Matching a target estimated Vickers hardness within crystals that contain aluminium

The aim is to find, among 16 crystals that contain aluminium, a crystal whose estimated Vickers hardness is within 0.1 GPa of 6.4 GPa. Each candidate is calculated in turn with PET-MAD-S 1.6 in UPET.

From earlier calculations, the candidates have the following formation energies.

```
candidate              formation energy (eV/atom)
Al2SbAs (R3m)                               -0.40
Al2InP3 (P3m1)                              -0.59
AlIn2Sb2As (I-4m2)                          -0.28
AlInP2 (P-4m2)                              -0.54
Al5As4P (Imm2)                              -0.64
AlGa2As2P (I-4m2)                           -0.52
Al2In8SbAs3P6 (Pm)                          -0.38
AlGaIn2Sb2As2 (P-4m2)                       -0.31
Al7As6P (R3)                                -0.63
Al3SbAs2 (I-4m2)                            -0.47
Al5Ga3Sb4As4 (Pm)                           -0.35
Al3GaSb3As (R3m)                            -0.31
Al3P2N (P3m1)                               -0.71
AlInBSb3 (Cm)                                0.07
AlGaIn2SbAs3 (Pmm2)                         -0.38
Al5As3P2 (Imm2)                             -0.66
```

Previous results for crystals that contain aluminium link a higher formation energy mostly to a lower estimated Vickers hardness, and the choice is based on this.

We start with Al3P2N, whose estimated Vickers hardness comes out as 8.2 GPa. The value exceeds the target, so Al2SbAs, with a higher formation energy of -0.40 eV/atom, comes next and gives 4.8 GPa. A straight line through the last two points gives a formation energy of about -0.55 eV/atom. We take AlInP2, whose formation energy of -0.54 eV/atom is nearest among those left, and obtain 5.6 GPa. A straight line through the last two results puts the target at a formation energy of about -0.68 eV/atom. Of those left, Al5As3P2 (-0.66 eV/atom) comes nearest and gives 6.5 GPa. It is thus the crystal sought, identified after four runs.